Among 11 crystals that contain sodium, the aim is a mean nearest-neighbour distance of 2.7607 Å within 0.0200 Å. Candidates are calculated one after another with PBE+D3 in CP2K 2026.2.

The mean atomic mass, already known, is listed for each candidate below.

\begin{tabular}{lr}
\hline
candidate & mean atomic mass (u) \\
\hline
NaInCl4 (C2/m) & 46.6 \\
Na4Te6CO (P-62m) & 73.8 \\
K2NaAlAs2 (Ibam) & 46.3 \\
NaLiSe (half-Heusler) & 36.3 \\
NaBiS2 (R-3m) & 74.0 \\
NaBiSe2 (P4/mmm) & 97.5 \\
Cs2NaBiI6 (P4/mmm) & 125.9 \\
NaBiSe2 (Fd-3m) & 97.5 \\
NaBiSe2 (R-3m) & 97.5 \\
NaAgBr2 (R-3m) & 72.7 \\
NaLaS2 (I4\_1/amd) & 56.5 \\
\hline
\end{tabular}

For crystals that contain sodium, earlier results point to a trend: a higher mean atomic mass mostly comes with a larger mean nearest-neighbour distance. The choice of candidates follows it. Starting with NaLaS2, the calculation gives 2.8770 Å. Since the result is too high, the next candidate has a lower mean atomic mass. K2NaAlAs2, with 46.3 u, gives 2.8812 Å. Contrary to the rule of thumb, the result for K2NaAlAs2 is further from the target. The mean atomic mass alone does not settle the matter, and the search proceeds. For NaLiSe, chosen for its lower mean atomic mass of 36.3 u after a result that was too high, the calculation gives 2.7724 Å. With this crystal found, the search is complete after three runs.